Using PBE in VASP 6.6.1, we look for the biaxial strain in the (001) plane at which Fe3PdN (Pm-3m) has an in-plane stress of 7.02 GPa, give or take 0.80 GPa. The available settings are -2.4, -1.2, +1.2 and +2.4 %. Calculations at any other setting cannot be requested.

We start at +1.2 % and obtain 3.85 GPa.

The current value is too low. Since more stretching needs more tensile stress, the next setting has to lie on the side that corrects this, which is +2.4 %. It gives 7.13 GPa.

With that, the target is reached within the tolerance and the workflow stops.